### Selecting a crystal from crystals of three elements by its maximum zone-centre phonon frequency without LO shift

This search looks among 15 crystals of three elements for one whose maximum zone-centre phonon frequency without LO shift is 407.74 cm⁻¹ within 20.00 cm⁻¹, calculating candidates one by one with PET-OMat-S in UPET 0.3.1.

Values of the volume per atom from earlier calculations are available for all candidates and appear in the table that follows.

| candidate | structure | volume per atom (Å³) |
|---|---|---|
| ZnPbS2 | P-4m2 | 27.3 |
| CrAgSe2 | R3m | 21.6 |
| Pd3PtSi4 | Pm | 15.2 |
| Ta2NiO6 | Cmmm | 11.7 |
| CoSnN2 | P3m1 | 13.1 |
| LuCrGe2 | Cmcm | 19.3 |
| CuAgPd2 | C2/m | 15.1 |
| Sn6BiAs3 | R-3m | 33.3 |
| V3Mn3Sn2 | P-6m2 | 14.5 |
| SrPt2O6 | P-31m | 14.6 |
| Mg3ZnTe4 | Pm-3m | 26.1 |
| GdGa8Ru4 | I4/mmm | 16.3 |
| Zr3MoSi4 | Pm | 16.8 |
| TaVN2 | P-6m2 | 9.8 |
| Zn3Al5Au4 | P-42m | 18.8 |

Previous results for crystals of three elements suggest that their maximum zone-centre phonon frequency without LO shift mostly falls as the volume per atom rises, being lower where the volume per atom is larger. This relation guided which candidates were tried. The search starts with Sn6BiAs3, for which the maximum zone-centre phonon frequency without LO shift is 113.72 cm⁻¹. Since the result lies below the target, we turn to a crystal with a smaller volume per atom, namely CrAgSe2 (21.6 Å³), which yields 258.47 cm⁻¹. The value falls short of the target, so the next candidate has a smaller volume per atom. This is Zr3MoSi4, with 16.8 Å³, and it gives 397.48 cm⁻¹. With 397.48 cm⁻¹, Zr3MoSi4 meets the target of 407.74 cm⁻¹, and the search ends after three runs.